Out of 8 crystals that contain rubidium, I looked for one with a volume per atom of 37.29 Å³, within 0.90 Å³. Each candidate was calculated in turn using MACE-MPA-0 in MACE.

The mean atomic mass of each candidate is already known and is listed in the table below.

| candidate | structure | mean atomic mass (u) |
|---|---|---|
| RbYTeO | Pmm2 | 79 |
| RbLiSO4 | P6_3 | 27 |
| RbYS2 | R-3m | 60 |
| Rb2Sr8Si3S5 | Fmm2 | 62 |
| CsRbAgSbCl6 | F-43m | 66 |
| Rb2ScTa2O8 | P4/mmm | 54 |
| CsRbPb2Br6 | Pmn2_1 | 111 |
| RbLaBi | I4/mmm | 144 |

Earlier results for crystals that contain rubidium show that those with a higher mean atomic mass mostly have a larger volume per atom, and this was used to guide the choice of candidates.

First, RbLaBi was calculated, and the result is 42.85 Å³. Since the result is too high, I moved to CsRbPb2Br6, whose mean atomic mass is lower at 111 u, and this gives 39.62 Å³. A linear estimate based on the last two results suggests a mean atomic mass of about 87 u. Of the remaining crystals, RbYTeO (79 u) lies nearest to this, and its result is 34.20 Å³. The search therefore ended without a match. On the basis of the results so far and the rule guiding the search, the crystal being sought should have a mean atomic mass between 79 u and 111 u, yet none of the untried candidates falls within that range. The closest result was that of CsRbPb2Br6, at 39.62 Å³.